Calculations with PBEsol in VASP 6.6.1 are made, one candidate after another, to find which of 11 silver-doped crystals reaches a change in volume per atom of 1.765 % within 0.200 %. Previous calculations have established the distance to the site's neighbours of all candidates. The values are collected in the table that follows.

```
candidate   crystal structure                      defect  mean distance to neighbours (Å)
Mg4H7F                   Amm2  Ag-doped, cell of 24 atoms                            1.926
FePdSi4                  R-3m  Ag-doped, cell of 24 atoms                            2.578
ZrO2                 P4_2/nmc  Ag-doped, cell of 24 atoms                            2.071
CsCoCl3              P6_3/mmc  Ag-doped, cell of 30 atoms                            2.645
In2Au2SnSb               Pmm2  Ag-doped, cell of 24 atoms                            3.100
Cu2HgGeS4               I-42m  Ag-doped, cell of 32 atoms                            2.460
Mg                        hcp  Ag-doped, cell of 36 atoms                            3.092
Mg3Bi2                  P-3m1  Ag-doped, cell of 30 atoms                            3.118
ZnO                  P4_2/mnm  Ag-doped, cell of 32 atoms                            2.203
TaNbRu6                P4/mmm  Ag-doped, cell of 32 atoms                            2.770
MgHgTe2                   R3m  Ag-doped, cell of 28 atoms                            2.731
```

Among silver-doped crystals, a larger distance to the site's neighbours has generally gone together with a smaller change in volume per atom in earlier results, and the search makes use of this.

Starting with Ag-doped Mg, one obtains a change in volume per atom of -1.573 %.

Being too low, this result points to a crystal with a smaller distance to the site's neighbours. The choice falls on Ag-doped ZnO (2.203 Å), which yields 1.713 %.

With 1.713 %, Ag-doped ZnO reaches the target after two runs.